Search for a target band gap among crystals that contain rubidium

I go through 10 crystals that contain rubidium one by one, calculating the band gap with LDA in GPAW, until one is within 0.1 eV of 4.0 eV. Structure relaxation was done earlier, with PBEsol.

The mean atomic mass of each candidate, known before the search:

```
candidate             mean atomic mass (u)
RbInSe2 (R-3m)                          90
Rb2PdC2 (P-3m1)                         60
CsRbSCl6 (P4/nmm)                       51
Rb3CeF6 (Fm-3m)                         51
RbSO2F (P2_1/m)                         34
RbGa2TlTe2Se2 (F222)                   105
RbGaTeSe (Fmmm)                         90
CsRbSCl6 (F-43m)                        51
Rb2KTaO8 (I-42m)                        43
CsRbW4S12 (F-43m)                       74
```

For crystals that contain rubidium, earlier results suggest that the band gap is mostly smaller where the mean atomic mass is higher. I pick candidates on that basis.

I begin with Rb2KTaO8 and get 3.1 eV. Too low, so next a crystal with a lower mean atomic mass: RbSO2F, at 34 u. It gives 4.0 eV. This crystal meets the target of 4.0 eV, and the search is over.